The target is a formation energy of -0.408 eV/atom, with a tolerance of 0.090 eV/atom, and the candidates are 12 crystals of space group P4/mmm that contain lead. Their formation energy is calculated individually with PBE in Quantum ESPRESSO.

The following table lists the candidates together with their volume per atom, taken from earlier calculations.

| candidate | volume per atom (Å³) |
|---|---|
| HfTiPb2O6 | 13.44 |
| YCoPb5 | 26.86 |
| TiRuPb2O6 | 12.51 |
| Y6SnPb | 28.63 |
| SnPbTeS | 30.42 |
| TaAlPb2O6 | 12.56 |
| SrHf2PbO6 | 14.37 |
| Ba2HfPbO6 | 15.54 |
| CsPbICl2 | 42.62 |
| LaTaPb2O6 | 16.58 |
| TiNbPb2O6 | 13.09 |
| MgPbSeS | 24.79 |

For crystals of space group P4/mmm that contain lead, previous calculations indicate that the formation energy is mostly higher where the volume per atom is larger. The candidates are selected on this basis. The first calculation, for TaAlPb2O6, yields a formation energy of -2.186 eV/atom. Being below the target, the result points to a crystal with a larger volume per atom. For SnPbTeS, with 30.42 Å³, the calculation gives -0.345 eV/atom. The crystal thus meets the target of -0.408 eV/atom, and no further candidate is examined.